### Locating, among crystals that contain sodium, a crystal of given maximum zone-centre phonon frequency without LO shift

Among 13 crystals that contain sodium, I looked for one with a maximum zone-centre phonon frequency without LO shift of 887.68 cm⁻¹ within 40.00 cm⁻¹, calculating the maximum zone-centre phonon frequency without LO shift with PBEsol in Quantum ESPRESSO 7.5 for one candidate at a time. Earlier calculations provide the volume per atom for each of the candidates. These values are collected in the table below.

```
candidate    structure  volume per atom (Å³)
NaNbO3            Pnma                11.737
NaPN2            I-42d                10.856
Na2LiAlH6        Fm-3m                 9.652
NaAsF6             R-3                14.895
NaCrS2            R-3m                17.407
Na3As         P6_3/mmc                24.774
Cs2NaYBr6        Fm-3m                35.328
NaBF4             Cmcm                12.040
KNaTa2O6          Amm2                12.375
NaBr       zinc blende                35.026
NaScO2        I4_1/amd                11.155
NaAgF2          P4/mmm                13.994
NaTaSe3            R3c                23.742
```

Among crystals that contain sodium, a larger volume per atom has in earlier calculations mostly gone together with a lower maximum zone-centre phonon frequency without LO shift, and I relied on this to choose the next candidate.

My first calculation was for NaBr, giving 159.19 cm⁻¹.

Since the result is below the target, the next candidate was NaCrS2, with a smaller volume per atom of 17.407 Å³. This gave 320.24 cm⁻¹.

That is too low. Moving to a smaller volume per atom, I calculated Na2LiAlH6, whose volume per atom is 9.652 Å³, and found 1645.91 cm⁻¹.

A linear estimate from the last two results places the target near a volume per atom of 14.088 Å³. The nearest remaining candidate is NaAgF2, with 13.994 Å³, which gave 280.12 cm⁻¹.

Drawing a straight line through the two most recent points, I expect the target at a volume per atom of roughly 12.062 Å³. I therefore calculated NaBF4, whose volume per atom of 12.040 Å³ is the closest left, and obtained 1087.38 cm⁻¹.

A straight line through the last two results puts the target at a volume per atom of about 12.523 Å³. Of the remaining candidates, KNaTa2O6 comes closest, at 12.375 Å³, and it gave 876.46 cm⁻¹.

This agrees with 887.68 cm⁻¹ within the tolerance, so no further candidates needed to be examined.